Here we search 10 films that contain chromium for a maximum atomic spin moment of 4.294 μB, to within 0.090 μB. Each candidate is calculated in turn with PBE, using CP2K.

For every candidate, earlier calculations provide the density of states near the Fermi level, listed below.

```
candidate,crystal structure,film,DOS within 0.2 eV of the Fermi level (states/eV per atom)
Cr2AsP(010),–,"7 Å, P at the surface",0.6
NbCrC2(001),–,"9 Å, Cr at the surface",0.5
CrTe(10-10),NiAs type,10.7 Å,0.4
BaCr2As2(101),I4/mmm,7.8 Å,0.5
CrGeTe2(001),Pnnm,4.1 Å,0.2
NbCrP(001),Pnma,3.7 Å,0.9
NbCr3C4(100),C2/m,9.6 Å,0.5
Zn2CrTe3(010),Imm2,13.2 Å,0.4
CrAs(010),–,"7 Å, As at the surface",0.6
CrSb2(101),I4/mcm,6.5 Å,0.7
```

In earlier results for films that contain chromium, a smaller maximum atomic spin moment mostly came with a higher density of states near the Fermi level, so the density of states near the Fermi level serves as a guide. The first candidate is CrAs(010), with a maximum atomic spin moment of 3.499 μB. Too low, so the next pick has a lower density of states near the Fermi level. That is NbCrC2(001), at 0.5 states/eV per atom, and it comes out at 2.513 μB. Here the rule of thumb fails: NbCrC2(001) lands further from the target. Density of states near the Fermi level is clearly only part of the picture. The search continues. Since the value falls short, we turn to CrGeTe2(001), with a lower density of states near the Fermi level of 0.2 states/eV per atom. The result is 4.332 μB. That is a match, which ends the search after three runs.